**Finding the pressure that gives KYS2 (R-3m) the wanted minimum direct gap**

At which pressure does the minimum direct gap of KYS2 (R-3m) come to 2.88 eV, within 0.01 eV? We answer this with PBE calculations in FLEUR. Before these calculations, all structures were relaxed with PBEsol. The settings we can compute are limited to 0, 2, 4 and 6 GPa.

Our first run is at 4 GPa and gives 2.79 eV.

Too low so far. Since one run gives no direction, we add a run at 2 GPa and get 2.88 eV.

We have our answer: 2 GPa, with a result of 2.88 eV. That took two runs.